ZrPb2 (P2_1/m): setting the lattice parameter a through the choice of share of Zr replaced by Hf

The aim was a lattice parameter a of 4.286 Å for ZrPb2 (P2_1/m), to within 0.001 Å, by adjusting the share of Zr replaced by Hf. The calculations used r2SCAN in the unnamed code. Runs are possible at 0, 25, 50, 75 and 100 % and at no other settings.

At 75 %, the calculation gives 4.292 Å. That is too high, and a single run does not show which way to go, so the next run was at 100 %. It gave 4.286 Å. This lies within the tolerance, so the search ends here.